# Locating the biaxial strain in the (0001) plane at which Ta2C (CdI2 type) attains a prescribed mean nearest-neighbour distance

We ask what biaxial strain in the (0001) plane brings the mean nearest-neighbour distance of Ta2C (CdI2 type) to 2.1747 Å, allowing a deviation of 0.0020 Å. The answer is sought through calculations with PET-MAD-S 1.6 in UPET. Runs are possible at no settings other than -2.4, -1.2, 0, +1.2 and +2.4 %, so the question can be answered only to within the spacing of this set.

The search opens with a run at 0 %, which gives 2.1926 Å. It is known that stretching a crystal usually moves its atoms apart. With the current value too high, this fixes the side on which the search must continue, and the run with −2.4 % returned 2.1751 Å. That is close enough to 2.1747 Å, so no further run is needed.